### A worked search: matching a target minimum optical phonon frequency among crystals of space group P4/nmm that contain germanium

Here we search 9 crystals of space group P4/nmm that contain germanium for one with a minimum optical phonon frequency of 32.3 cm⁻¹, with a tolerance of 1.0 cm⁻¹. Each step is a PET-OMAD-S calculation in UPET 0.3.1 for a single candidate.

Here is the mean nearest-neighbour distance for each candidate, as found in earlier calculations.

\begin{tabular}{lr}
\hline
candidate & mean nearest-neighbour distance (Å) \\
\hline
LiBe2GeSn & 2.5143 \\
HfGeS & 2.6245 \\
HfGeSe & 2.7141 \\
TaPdGe & 2.5768 \\
PdIrGe & 2.4126 \\
LiBe2CdGe & 2.5073 \\
TaVGe & 2.5640 \\
HfGeTe & 2.8290 \\
Mg2Ge & 2.6996 \\
\hline
\end{tabular}

A useful pattern from earlier results: among crystals of space group P4/nmm that contain germanium, a larger mean nearest-neighbour distance mostly comes with a higher minimum optical phonon frequency. We will use this as a guide.

To begin, we take HfGeS, which gives 90.3 cm⁻¹. The result is above the target. Following the rule of thumb, we move to a smaller mean nearest-neighbour distance and choose PdIrGe (2.4126 Å), which gives 32.9 cm⁻¹. We are now close enough to the target of 32.3 cm⁻¹, and this crystal is the one we wanted.